Here we search for the biaxial strain in the (11-20) plane at which the volume per atom of GaInO3 (R3c) equals 10.85 Å³ to within 0.02 Å³, using PBEsol in VASP 6.6.1. The settings we can compute are limited to -1.6, -0.8, 0, +0.8 and +1.6 %.

At 0 %, the first run gives 11.06 Å³. With the value too high at this point, the physics helps: stretching a crystal usually gives it more volume. Following that, the next setting is -1.6 %, which gave 10.85 Å³. This is close enough to the target of 10.85 Å³, and the search ends after two runs.